Among 12 crystals that contain tungsten, which reaches a formation energy of -0.44 eV/atom to within 0.09 eV/atom? Calculations with the unnamed plane-wave code at the r2SCAN level, one crystal at a time, decide it. The known mean atomic mass of each candidate:

| candidate | mean atomic mass (u) |
|---|---|
| WSi3O8 (Immm) | 33 |
| BaWS4 (I4_1/a) | 75 |
| Ir2W (Cmcm) | 189 |
| WMo3N4 (P3m1) | 66 |
| RhIrWMo (Pmmm) | 144 |
| IrW3O8 (Immm) | 73 |
| TiTaW2 (P4mm) | 149 |
| TaW3Mo (Fmm2) | 166 |
| AlWC2 (P3m1) | 59 |
| WMoO4 (P-42_1m) | 57 |
| TaW3O8 (P2/m) | 72 |
| HfAlWC (P-6m2) | 100 |

Following earlier results for crystals that contain tungsten, in which a higher mean atomic mass mostly came with a higher formation energy, the choice is made accordingly.

1. For WSi3O8, the first candidate, the result is -2.46 eV/atom.
2. Since the value is too low, we pick RhIrWMo with its higher mean atomic mass (144 u) and obtain -0.25 eV/atom.
3. Since the value is too high, we pick BaWS4 with its lower mean atomic mass (75 u) and obtain -1.25 eV/atom.
4. Below the target, hence HfAlWC next, whose mean atomic mass of 100 u is higher. Result: -0.41 eV/atom.

The target, -0.44 eV/atom, is met within tolerance, so the search ends with this crystal after four runs.